At which share of Cu replaced by Ag does the mean nearest-neighbour distance of GaCu6Sn (P-6m2) reach 2.917 Å, within 0.020 Å? Calculations with r2SCAN in the unnamed plane-wave code answer this. The choice is limited to 0, 33.3, 66.7, 83.3 and 100 %, since runs are possible only there.

The first result, at 83.3 %, is 2.839 Å. This is too low, and one run does not show which way to go, so a second run follows at 66.7 %. It gives 2.764 Å.

Since the last step went the wrong way, 100 %, on the other side, comes next and gives 2.908 Å. The result is within the tolerance, and no further run is needed.